Finding a suitable band gap among crystals of space group Imm2

One by one, 10 crystals of space group Imm2 are calculated with RPBE in Quantum ESPRESSO 7.5, with the goal of finding a band gap of 0.51 eV within 0.06 eV. Structural relaxation had been carried out beforehand with PBEsol, and these structures were used without change.

The known mean atomic mass of each candidate is shown below.

```
candidate  mean atomic mass (u)
Mg2Hg3S5                  81.07
BaSrTi2O6                 41.67
YScAlN3                   33.81
BaTi2SnO6                 44.78
SiGe                      50.36
Mg2Hg3Se5                104.52
Mg2Hg3Te5                128.84
ZnHg2Te2S                125.64
BaSrBi                   144.64
Mg2Hg3O5                  73.04
```

Earlier results for crystals of space group Imm2 show that those with a higher mean atomic mass mostly have a smaller band gap. This trend guides the choice among the candidates.

For YScAlN3, the first candidate, the calculated band gap is 0.62 eV.

Being above the target, this result leads us to BaSrTi2O6, which has a higher mean atomic mass of 41.67 u. The calculation returns 2.09 eV.

Against the guiding tendency, BaSrTi2O6 ends up further from the target, a reminder that the mean atomic mass is not all that counts. We carry on. Since the value is too high, we move to a crystal with a higher mean atomic mass, namely Mg2Hg3Te5 at 128.84 u. Its result is 0.52 eV.

The search thus ends with this crystal, which matches the target of 0.51 eV within the tolerance. In total it took three runs.